Among 11 crystals of four elements, we look for one with a Young's modulus of 151 GPa, within 3 GPa. The Young's modulus is calculated with PET-MAD-S 1.6 using UPET, for one candidate after another.

The table below lists the mean nearest-neighbour distance of each candidate, taken from earlier calculations.

```
candidate    structure  mean nearest-neighbour distance (Å)
Ga4InSb3P2        Imm2                                2.482
Ga2In2SbN3          Pm                                2.041
K6NbAsSe8           R3                                2.717
HfZnCu2Se4       I-42m                                2.439
GaInBiSb          P3m1                                2.770
Si5Ge3PbC3          Cm                                2.057
Cd4TeSe2S         P3m1                                2.639
SnPb3Te2Se2     I4/mmm                                3.157
In2Au2SeS3          C2                                2.408
InCuSeS           Pmm2                                2.389
Al3Ga3As2P4         Cm                                2.382
```

Among crystals of four elements, earlier results show a general pattern: where the mean nearest-neighbour distance is larger, the Young's modulus is mostly lower. This helps guide the search.

For the first candidate, HfZnCu2Se4, the Young's modulus is 42 GPa. Below the target: a smaller mean nearest-neighbour distance is needed, and Si5Ge3PbC3, at 2.057 Å, gives 152 GPa. This crystal therefore meets the target, and the search stops after two runs.